We want the pressure at which CaSn2PbO6 (Amm2) has a band gap of 1.601 eV, to within 0.010 eV. To find it we run PBE in VASP 6.6.1 at several settings. Only 0, 2, 4 and 8 GPa are available as settings for a run.

We start at 0 GPa and get 1.579 eV.

Because the first run already used an extreme setting and its value was too low, the search can only move in one direction. We tried 4 GPa next, which gives 1.696 eV.

With the target bracketed by the runs at 0 GPa and 4 GPa, 2 GPa is the natural next choice. It gives 1.640 eV.

Between the neighbouring settings 0 GPa and 2 GPa the result passes through 1.601 eV, but neither run lands within the tolerance. The nearest is 0 GPa with 1.579 eV. A straight line between the two results puts the crossing at about 0.7 GPa. No setting is found.